**Lattice parameter a of Ga3InSeS3 (P3m1) as a function of share of In replaced by Al**

We want the share of In replaced by Al that brings the lattice parameter a of Ga3InSeS3 (P3m1) to 3.689 Å. A deviation of up to 0.006 Å is accepted. The runs use MACE-MPA-0+D3(BJ), in MACE. Only a fixed set of settings is allowed: 0, 33.3, 66.7 and 100 %.

We start at 0 %. The result is 3.709 Å.
Starting at an extreme setting gave a value that was too high. Only one direction is now open. The next run uses 33.3 % and returns 3.677 Å.
No setting meets the target. The settings 0 % and 33.3 % are neighbours, and 3.689 Å falls between their results. Both miss the tolerance. The nearer is 33.3 %, with 3.677 Å. Linear interpolation puts the target at roughly 21 %.